**Target strain normal to the plane of GaIn3Sb2As2 (Fmm2): search over biaxial strain in the (001) plane**

At which biaxial strain in the (001) plane does the strain normal to the plane of GaIn3Sb2As2 (Fmm2) reach 1.1 %, within 0.2 %? This is determined by calculations with LDA in CP2K. No settings other than -1.5, -0.75, +0.75 and +1.5 % were considered in the calculations.

The first run, at +1.5 %, gives -1.6 %. The next run used -0.75 %, which gave 0.8 %. This setting was chosen on the side indicated by physics, since a crystal that is stretched in a plane usually gets thinner across it and the preceding value was too low.

Since the target was approached but not reached, the setting is moved further, to -1.5 %. This gives 1.6 %. No setting met the tolerance. The target 1.1 % lies between the results for the neighbouring settings -1.5 % and -0.75 %, but neither result falls within the tolerance. The closest result, 0.8 %, was obtained with -0.75 %. A linear interpolation between the two results reaches the target at about -1.03 %.